## Selecting from crystals that contain molybdenum by minimum direct gap

Among 11 crystals that contain molybdenum, one with a minimum direct gap of 0.97 eV (tolerance 0.05 eV) is sought. Candidates are calculated one after the other with rev-vdW-DF2 in VASP 6.6.1.

For each candidate, the mean nearest-neighbour distance is already known from previous calculations. The values are:

| candidate | structure | mean nearest-neighbour distance (Å) |
|---|---|---|
| Mo2Te3S | Imm2 | 2.625 |
| Mo4Te7Se | Cm | 2.684 |
| Mo2TeSe3 | Imm2 | 2.572 |
| WMoSe4 | Cc | 2.541 |
| MoS2 | R3m | 2.409 |
| WMo3O8 | P-6m2 | 2.040 |
| WMoS4 | Pmma | 2.411 |
| WMoO6 | Pmn2_1 | 1.788 |
| MoSiN2F4 | Amm2 | 1.711 |
| MoCl6 | Im-3m | 2.298 |
| WMo3Se8 | P-6m2 | 2.541 |

For crystals that contain molybdenum, previous results indicate that the minimum direct gap is mostly smaller where the mean nearest-neighbour distance is larger. This trend is used to choose candidates.

We start with WMoSe4, which gives 1.06 eV. To bring the value down, we go to a larger mean nearest-neighbour distance. The candidate Mo2TeSe3, at 2.572 Å, gives 0.94 eV. This crystal is the one sought, and the search ends with two runs in total.